# Density of NaRhS2O8 (C2/m) as a function of pressure

At what pressure does the density of NaRhS2O8 (C2/m) equal 4.9 g/cm³ to within 0.1 g/cm³? This is determined by PBEsol calculations in the unnamed code. Runs can be performed at -2, -1, 0, 3, 7, 15, 30 and 50 GPa, and at no other setting.

At -2 GPa the calculation yields 3.3 g/cm³.

It is known that pressure raises the density. With the present value too low, the next run uses 7 GPa and gives 4.1 g/cm³.

A straight line through the last two runs reaches the target at about 16.0 GPa. The nearest available setting is 15 GPa, which gives 4.4 g/cm³.

A straight line through the two most recent runs puts the target at roughly 28.3 GPa. The next run uses 30 GPa, the closest possible setting, and yields 4.9 g/cm³.

The deviation from 4.9 g/cm³ is within the tolerance. The search is complete after four runs.